Search over pressure for Cs2TiCl6 (Fm-3m): the band gap should come to 3.609 eV within 0.007 eV. Calculations: HSE06, VASP. Before the calculations, each structure was relaxed using r2SCAN. Runs are limited to 0, 2, 4 and 6 GPa.

Starting at 4 GPa, the result is 3.514 eV. This is too low, but one point gives no direction. Trying 2 GPa, which gives 3.559 eV.

A straight line through the last two runs reaches the target at about −0.2 GPa. Nearest available setting: 0 GPa, giving 3.611 eV. That lies close enough to the target of 3.609 eV, and the search stops here after three runs.